**Screening crystals of space group P4mm for a target volume per atom**

Which of these 11 crystals of space group P4mm has a volume per atom of 16.2 Å³, within 0.4 Å³? We calculate the volume per atom one candidate at a time, using PBE in VASP.

The search starts from the known mean atomic mass of each crystal, listed here.

| candidate | mean atomic mass (u) |
|---|---|
| KMgPd3 | 77 |
| WF3 | 60 |
| Ti3Te2Se | 80 |
| Ti4H | 38 |
| MgCdO | 51 |
| K3Cd2Os | 89 |
| KSiH | 23 |
| Cd3O2 | 74 |
| InCd3O | 94 |
| GaInO | 67 |
| SmTa3Cl2 | 127 |

The choice follows a trend seen in earlier results. For crystals of space group P4mm, those with a higher mean atomic mass mostly have a larger volume per atom.

The first run is on WF3. It gives 18.0 Å³. The result is above target. We move to a lower mean atomic mass and pick MgCdO (51 u). Result: 16.2 Å³. This crystal fits the target 16.2 Å³. The search ends here, after two runs.